### Ionisation energy among films that contain gallium

We look for a crystal with an ionisation energy of 6.0 eV, allowing 0.1 eV. There are 11 candidates, all films that contain gallium. The calculations use PBE0@PBE in GPAW, one candidate at a time. The geometries used here were relaxed with another method, PBEsol. The table below gives the band gap for each candidate. The values come from earlier calculations.

| candidate | crystal structure | film | band gap (eV) |
|---|---|---|---|
| GaN(110) | – | 11 Å, Ga at the surface | 3.479 |
| AlGaB2N4(010) | Cm | 4.2 Å | 3.502 |
| Ga3SbAs2(100) | Imm2 | 8.3 Å | 2.135 |
| Li3Al2GaO6(100) | C2/m | 13.0 Å | 4.906 |
| GaIn2P3(11-20) | P3m1 | 8.1 Å | 2.635 |
| Li2Ga2S3O(11-20) | – | 8 Å, O at the surface | 4.160 |
| Al3GaP4(010) | Cm | 7.7 Å | 3.248 |
| Ga3SbAsP(010) | Cm | 8.1 Å | 2.221 |
| AlGa2N3(11-20) | P3m1 | 4.7 Å | 3.299 |
| Al2GaAs2P(11-20) | P3m1 | 4.0 Å | 3.294 |
| AlGaInN3(100) | P2_1 | 9.8 Å | 3.203 |

Among films that contain gallium, earlier results link band gap and ionisation energy. A larger band gap mostly means a higher ionisation energy. We pick candidates on that basis.

Start with AlGaB2N4(010). The result is 6.7 eV. Too high. Next is Ga3SbAsP(010), whose band gap is smaller (2.221 eV). The result is 5.6 eV. A straight line through the last two results puts the target at a band gap of about 2.687 eV. Of those left, GaIn2P3(11-20) comes nearest, with 2.635 eV. It gives 6.0 eV. This is the crystal we were looking for.